The aim is to find the biaxial strain in the (110) plane at which the phonon-limited resistivity at 300 K of MoSi2 (I4/mmm) equals 17.84 μΩ cm to within 0.20 μΩ cm. I use PBEsol calculations carried out with the unnamed code. Only the settings 0, +0.75, +1.5 and +2.25 % could be computed, so the answer has to be chosen from among them.

The initial run at 0 % gives a value of 14.32 μΩ cm. I began at an extreme of the setting range and obtained a value below the target. That left settings on one side only, and I continued with +0.75 %, which yielded 15.32 μΩ cm. The last two runs, joined by a straight line, put the target at roughly +2.64 %. At +2.25 %, the nearest available setting, I find 17.82 μΩ cm. This matches the target of 17.84 μΩ cm within the tolerance, so I stopped the search after three runs.